We want to find the strain along [1-100] under uniaxial stress at which WMo2C3 (P-6m2) has a uniaxial stress of −6.418 GPa, give or take 0.900 GPa. To do so, we run calculations with PET-MAD-S 1.6 in UPET 0.3.1. It helps to keep in mind that the calculations cover just -2, -1, +1 and +2 %, and nothing beyond these settings.

A first calculation at +2 % yields 9.486 GPa. The value so far is too high. Since more stretching needs more tensile stress, the next setting to try is +1 %, on the side this points to. It gives 4.637 GPa. If the result changed in a straight line, the target would lie at about −1.3 %. The run at −1 %, the nearest available setting, gives −4.555 GPa. Still short of the target, we push on to −2 %. The run there yields −9.078 GPa. The target of −6.418 GPa lies between the results for −2 % and −1 %, two neighbouring settings, but neither of them comes within the tolerance. The closer of the two is −1 %, with −4.555 GPa. A straight line drawn between the two results would reach the target at about −1.4 %.